**Band gap of AlP (zinc blende) as a function of shear strain between [110] and [001]**

At what shear strain between [110] and [001] is the band gap of AlP (zinc blende) equal to 1.48 eV, within 0.01 eV? PW91 calculations in FLEUR MaX-R8.1 give the answer. Structures had been relaxed with LDA before these calculations. The available settings are 0, +1.12, +2.25 and +3.38 %, and no others can be run.

At 0 % the result is 1.57 eV. Starting at the extreme setting left a value that is too high. Every remaining setting lies on one side. The next run uses +1.12 % and gives 1.52 eV. By a straight line through the last two points, the target lies at about +2.0 %. +2.25 % is the nearest setting and gives 1.46 eV. No setting meets the target. +1.12 % and +2.25 % are neighbours, and the target lies between their results, but neither is within the tolerance. The closest is +2.25 %, with 1.46 eV. A straight line between the two results reaches 1.48 eV at about +1.9 %.

The runs, in the order in which they were carried out, are as follows.

```
strain (%)  band gap (eV)
0                    1.57
1.12                 1.52
2.25                 1.46
```